### Which of the crystals of space group P-3m1 meets a target volume per atom

Among 10 crystals of space group P-3m1, one with a volume per atom of 15.64 Å³ within 0.70 Å³ is the goal. We compute the volume per atom candidate by candidate with PBE in the unnamed plane-wave code. We already know the mean atomic mass of every candidate and list it below.

```
candidate  mean atomic mass (u)
Cu                        63.55
CoSi2                     38.37
GaO3                      29.43
Li3Si2                    15.40
TiH5                       8.82
As2P3                     48.55
Mg2Si3N3                  21.86
Hg                       200.59
VMo3S8                    49.61
BiSbS4                    76.50
```

Among crystals of space group P-3m1, a higher mean atomic mass mostly goes with a larger volume per atom, as earlier results show. The search uses this to pick candidates.

The first candidate is As2P3, and its volume per atom is 20.80 Å³. To bring the result down, the next candidate is TiH5, whose mean atomic mass of 8.82 u is lower. It gives 9.88 Å³. The linear estimate from the two latest results points to a mean atomic mass near 29.78 u. The closest remaining candidate is GaO3, at 29.43 u, which yields 10.97 Å³. That is too low, so the next candidate has a higher mean atomic mass: CoSi2, at 38.37 u. It gives 16.10 Å³. The search therefore ends with this crystal, after four runs.